At which biaxial strain in the (001) plane does the strain normal to the plane of Zn2CdHgTe4 (Cm) reach -1.01 %, within 0.10 %? Calculations with r2SCAN in VASP are used to find out. Runs can be done only at -1, -0.5, +0.5 and +1 %, and at no other settings.

First up is -0.5 %, giving 0.53 %.

So far the result is too high, and a crystal that is stretched in a plane usually gets thinner across it. That points to +1 %, and the run there gives -1.05 %.

This is close enough to -1.01 %, and the search ends.